Using the unnamed code with PBE, we search for the thickness of a film with (001) faces at which FeNi2 (I4/mmm) has a net spin moment per atom of 1.383 μB, to within 0.004 μB. Runs can be done at 5.3, 10.6, 15.9 and 21.2 Å, but not at any setting in between or beyond.

The search begins at 10.6 Å, with a result of 1.322 μB. The value is below the target, but one run alone cannot tell us which way to move. A second run at 15.9 Å gives 1.312 μB. The last step went the wrong way, so the next run is at 5.3 Å, on the other side. It gives 1.385 μB. That is close enough to the target of 1.383 μB, so the search ends after three runs.